The aim is to find the pressure that brings the Fermi velocity of PtTeS (P3m1) to 4.717 ×10⁵ m/s, to within 0.007 ×10⁵ m/s. Calculations use LDA in FLEUR MaX-R8.1. All crystal structures used here come from an earlier relaxation with r2SCAN+D3(BJ). The available settings are 0, 0.5, 1 and 1.5 GPa, and runs are limited to these.

At 0 GPa, the first result is 4.627 ×10⁵ m/s.

Because the first run already sat at one end of the range and came out too low, the search can only move to one side. With 0.5 GPa, the result is 4.676 ×10⁵ m/s.

Next, a linear estimate: about 0.92 GPa. The nearest available setting is 1 GPa, and it gives 4.720 ×10⁵ m/s.

Since this falls within the tolerance, no further run is needed.